## Biaxial strain in the (001) plane required for a target density in AlGaInN3 (Imm2)

This search finds the biaxial strain in the (001) plane for which AlGaInN3 (Imm2) reaches a density of 5.385 g/cm³, with a tolerance of 0.007 g/cm³. Runs use PBE in CP2K. The available settings are limited to 0, +1.2, +2.4 and +3.6 %. No other values can be run.

Run 1 is at 0 %: 5.489 g/cm³.

Stretching a crystal usually lowers its density. As the value is too high, +2.4 % is the next setting to try. It gives 5.385 g/cm³.

The result lies within the tolerance, and no further runs are needed.